In this exercise we ask at which strain along [11-20] under uniaxial stress the mean nearest-neighbour distance of WO3 (P6/mmm) reaches 1.891 Å, within 0.001 Å. We answer the question with HSE06 calculations in the unnamed plane-wave code. The set of possible settings is fixed: runs can be made at -2.4, -1.2, 0, +1.2 and +2.4 %, but not at any other value.

Our first run is at 0 %, and it comes out at 1.893 Å. Since the value is too high and stretching a crystal usually moves its atoms apart, there is no need to test settings on the other side. The next run, at -1.2 %, produces 1.887 Å. Since -1.2 % and 0 % are neighbouring settings and neither of their results comes within the tolerance of the target, there is nothing left to try, even though the target of 1.891 Å lies between them. We therefore record 0 %, with 1.893 Å, as the closest setting, and note that linear interpolation puts the target at about -0.4 %.